We searched for the pressure that brought the mean nearest-neighbour distance of SnS2 (Fd-3m) to 2.5745 Å, within 0.0010 Å, using PBEsol+D3(BJ) calculations performed with SIESTA 5.4.2. The grid of settings comprised 0, 1, 2 and 3 GPa only.

A first calculation was made at 2 GPa and gave 2.5592 Å. Because pressure usually brings the atoms closer together, and the result up to that point was too low, 1 GPa was chosen next. It gave 2.5662 Å. A straight line through the last two runs reached the target at about −0.2 GPa. The nearest available setting was 0 GPa, which gave 2.5741 Å. This lay close enough to the target of 2.5745 Å, and the search stopped after three runs.